The aim is to find which of 13 crystals that contain silicon has a band gap of 3.9 eV, to within 0.1 eV. The band gap is calculated with revPBE+D3(BJ) in GPAW, one candidate at a time. All crystal structures were relaxed beforehand with PBEsol. The table below gives the known mean atomic mass of each candidate.

```
candidate   structure  mean atomic mass (u)
Si3GeO8          C2/m                  23.7
SnSiO4         Pmn2_1                  35.1
Si2GeN4        P2_1/m                  26.4
SiGePb2O8       P-4m2                  53.6
NaGaSi2O6        C2/c                  24.5
BaSr3Si4N8         Cm                  39.0
Zn4SiSnO8        C2/m                  38.3
Cd4SiSnO8        C2/m                  51.7
SiGeO4        P-42_1m                  27.5
ZnSiO3            R-3                  28.3
ZnSiO3           Ibam                  28.3
ZnSiO3           Pnma                  28.3
SiGeSn2O8       P-4m2                  38.8
```

For crystals that contain silicon, previous results indicate that the mean atomic mass and the band gap tend to move in opposite directions, a higher mean atomic mass mostly accompanying a smaller band gap. The next candidate is chosen with this in mind.

The search starts with SiGeSn2O8, which gives 2.6 eV. Since the result falls short of the target, ZnSiO3 (R-3) is chosen next for its lower mean atomic mass of 28.3 u. Its value is 3.9 eV. This is the crystal sought, as its value is close enough to 3.9 eV.